For NiPd5Br2 (single layer), the biaxial strain in its plane is sought that yields a film height of 7.046 Å, with a tolerance of 0.020 Å. Answers are obtained from PBEsol calculations carried out with the unnamed code. In the present work, only the settings -1.5, -0.75, 0, +0.75 and +1.5 % were accessible to calculation.

The search starts at 0 % and returns 7.215 Å.

Because the value is too high and one run alone does not reveal which way to proceed, a second calculation at +0.75 % is carried out. It returns 7.133 Å.

The straight line through the preceding two runs meets the target at roughly +1.55 %. At the nearest available setting, +1.5 %, the result is 7.052 Å.

This falls within the tolerance, and the search is accordingly concluded.